**Which of the films that contain tantalum has the wanted density of states near the Fermi level?**

We search 14 films that contain tantalum for a density of states near the Fermi level of 0.509 states/eV per atom, within 0.020 states/eV per atom, using r2SCAN calculations in the unnamed code, one candidate after another.

For each candidate, the mean nearest-neighbour distance was obtained in earlier calculations. The values are collected here.

| candidate | crystal structure | film | mean nearest-neighbour distance (Å) |
|---|---|---|---|
| TaNbAsP(100) | Imm2 | 6.7 Å | 2.482 |
| TaW2Si6(100) | C2/m | 7.9 Å | 2.544 |
| Ta6Al7(10-11) | R-3m | 13.1 Å | 2.640 |
| Ta8Pt(100) | I4/mmm | 14.4 Å | 2.793 |
| Y4TaN5(110) | I4 | 10.5 Å | 2.210 |
| ZrTa2C3(10-10) | P-3m1 | 8.3 Å | 2.084 |
| Sc2Ta2GaAs(110) | F222 | 11.4 Å | 2.714 |
| Ta18Al19Si2(10-11) | – | 13 Å, Si at the surface | 2.624 |
| Ta10CuRuW8(110) | – | 9 Å, Cu at the surface | 2.704 |
| TaGe2(0001) | P6_222 | 4.5 Å | 2.631 |
| Ta2AsP(100) | Imm2 | 10.1 Å | 2.495 |
| TiTaAl4(010) | Amm2 | 7.8 Å | 2.741 |
| Ta2NbC3(001) | Immm | 4.7 Å | 2.175 |
| Zr2TaN3(10-10) | – | 8 Å, Ta at the surface | 2.187 |

To pick the next candidate, we use a trend seen in earlier results for films that contain tantalum: a larger mean nearest-neighbour distance mostly comes with a higher density of states near the Fermi level. The search begins with TaGe2(0001), whose density of states near the Fermi level is 0.577 states/eV per atom. Too high. A smaller mean nearest-neighbour distance is needed, so TaW2Si6(100) (2.544 Å) is next, giving 0.519 states/eV per atom. That is within the tolerance, so this crystal is the answer, found after two runs.